To find, among 12 crystals that contain gallium, the one with a transverse speed of sound of 3.403 km/s, within 0.090 km/s, I calculated the candidates one by one using PBEsol in the unnamed code. The table below lists the mean nearest-neighbour distance of each candidate, taken from earlier calculations.

<table>
<tr><th>candidate</th><th>structure</th><th>mean nearest-neighbour distance (Å)</th></tr>
<tr><td>AlGa4As5</td><td>R3m</td><td>2.451</td></tr>
<tr><td>Al3GaInN5</td><td>R3m</td><td>1.920</td></tr>
<tr><td>LiGa</td><td>Fd-3m</td><td>2.664</td></tr>
<tr><td>AlGaIn2AsP3</td><td>Cm</td><td>2.417</td></tr>
<tr><td>AlGa3Bi2As2</td><td>Cm</td><td>2.528</td></tr>
<tr><td>Ga5InAs6</td><td>P3m1</td><td>2.469</td></tr>
<tr><td>AlGaSe3</td><td>R-3</td><td>2.514</td></tr>
<tr><td>Al4GaP5</td><td>R3m</td><td>2.365</td></tr>
<tr><td>Al2GaAs2P</td><td>P3m1</td><td>2.410</td></tr>
<tr><td>AlGaAu</td><td>R-3m</td><td>2.603</td></tr>
<tr><td>AlGaBi2</td><td>I-42d</td><td>2.743</td></tr>
<tr><td>Sc5GaN6</td><td>P-62m</td><td>2.070</td></tr>
</table>

For crystals that contain gallium, earlier results show the mean nearest-neighbour distance and transverse speed of sound mostly move in opposite directions: where the mean nearest-neighbour distance is larger, the transverse speed of sound is mostly lower. That guided the choice.

I started with Sc5GaN6, whose transverse speed of sound came out at 4.119 km/s. To bring the value down, the next candidate needed a larger mean nearest-neighbour distance, so I took Al4GaP5 (2.365 Å), which gave 4.166 km/s. Against expectation, the value for Al4GaP5 drifted away from the target, a sign that the mean nearest-neighbour distance is not all that matters. I went on searching. Since the result was above the target, I moved to AlGa3Bi2As2, with a larger mean nearest-neighbour distance of 2.528 Å, and got 2.158 km/s. From a straight line through the last two results I estimated a mean nearest-neighbour distance of about 2.427 Å, and AlGaIn2AsP3, at 2.417 Å, was the closest one still untried. Its result was 2.936 km/s. A linear estimate from the last two results gives a mean nearest-neighbour distance of roughly 2.350 Å, so I took Al2GaAs2P, the nearest of those left at 2.410 Å, and got 3.341 km/s. That matches 3.403 km/s, so this crystal is the one the search was after.